## Setting biaxial strain in the (001) plane so that BaSe (rock salt) has the wanted density

Question: at which biaxial strain in the (001) plane does the density of BaSe (rock salt) reach 5.04 g/cm³, within 0.02 g/cm³? Answered with SCAN calculations in GPAW. The available settings are -2, -1, 0, +1 and +2 %, and no runs can be made at other values.

Run 1 at 0 % yields 4.88 g/cm³. The value so far is too low. Since stretching a crystal usually lowers its density, the next setting is -1 %, which gives 4.96 g/cm³. A straight line through the last two runs reaches the target at about -2.0 %. Nearest available setting: -2 %, giving 5.05 g/cm³. This is within the tolerance, so the search ends.